## Search over biaxial strain in the (001) plane for a target strain normal to the plane in ZnSe (zinc blende)

At which biaxial strain in the (001) plane does the strain normal to the plane of ZnSe (zinc blende) come to 1.17 %, within 0.20 %? Calculations with PBEsol in Quantum ESPRESSO are used to answer this. Runs are possible at -2, -1, +1 and +2 % only, so the answer has to be one of these settings.

Starting at +1 %, the calculation gives -1.19 %. With the value too low, the choice of the next setting follows from the fact that a crystal that is stretched in a plane usually gets thinner across it. It is -1 %, with a result of 1.19 %. With this value inside the tolerance, the search stops after two runs. By interpolating between the runs, the setting that gives exactly 1.17 % comes to about -0.98 %.